We have 11 crystals that contain lanthanum and want one whose formation energy is −1.0635 eV/atom, give or take 0.1000 eV/atom. The formation energy is calculated with MACE 0.3.16 at the MACE-MPA-0 level, one crystal at a time. Before we begin, it helps to look at the mean nearest-neighbour distance of each candidate, known from earlier calculations.

\begin{tabular}{lr}
\hline
candidate & mean nearest-neighbour distance (Å) \\
\hline
La2LuYO6 (Cm) & 2.28 \\
Ba2LaSbO6 (C2/m) & 2.21 \\
La4Si3O12 (R-3) & 1.92 \\
LaSc3B (Pm-3m) & 2.62 \\
CaLaScO4 (I4mm) & 2.12 \\
LaNi4Pd (Cmmm) & 2.54 \\
NaLaTi2O6 (P4/mmm) & 2.10 \\
La2AlPt4Si2Ge (P2\_1/m) & 2.65 \\
Ba2LaRuO6 (P-1) & 2.19 \\
LaYSi2O7 (C2) & 1.77 \\
La2MgGeO6 (P4/mmm) & 2.06 \\
\hline
\end{tabular}

Among crystals that contain lanthanum, a larger mean nearest-neighbour distance has mostly gone with a higher formation energy in earlier results, and this helps us decide what to try next. The first candidate is La2LuYO6. Its formation energy comes out as −3.6134 eV/atom. We are below the target, so we go to La2AlPt4Si2Ge, whose mean nearest-neighbour distance is larger at 2.65 Å. This gives −1.0850 eV/atom. That falls within the tolerance, so the search among the crystals is complete.